This search goes through 10 crystals that contain potassium to find one with a volume per atom of 17.34 Å³ within 0.60 Å³. The calculations use PBE in VASP 6.6.1, one crystal at a time. The mean atomic mass of each candidate is already known and is listed in the following table.

| candidate | structure | mean atomic mass (u) |
|---|---|---|
| K2Mn2AsP | P4mm | 48.99 |
| K2CO3 | P6_3/mmc | 23.03 |
| K3AgSe2O8 | P-3m1 | 36.51 |
| KIO3 | R3m | 42.80 |
| K6SbPTe8 | Amm2 | 88.01 |
| KZnP | P6_3/mmc | 45.15 |
| KCuO | P4/mmm | 39.55 |
| K2FeCoSe4 | C2 | 63.61 |
| KSrCO3F | P-6m2 | 29.39 |
| K4BeP2 | R-3m | 32.48 |

Among crystals that contain potassium, a higher mean atomic mass has mostly gone together with a larger volume per atom in earlier results. The search uses this as a guide.

For KZnP, the first crystal calculated, the result is 24.96 Å³.

The result lies above the target. We therefore move to a lower mean atomic mass and calculate K2CO3 (23.03 u), which yields 17.25 Å³.

Since this is within the tolerance of the target, no further crystals need to be examined.